Which pressure brings the volume per atom of WMo3N4 (P6_3mc) to 9.859 Å³, give or take 0.010 Å³? The answer comes from PET-OMAD-S calculations in UPET 0.3.1. Results are available for 0, 2.5, 5 and 7.5 GPa, and nowhere in between.

The first run, at 7.5 GPa, gives 9.654 Å³.

The value so far is too low. Since pressure lowers the volume per atom, the next run uses 2.5 GPa, which gives 9.787 Å³.

The last two runs, joined by a straight line, point to about -0.2 GPa. The nearest setting available is 0 GPa, and it gives 9.858 Å³.

This is within the tolerance, so the search ends here.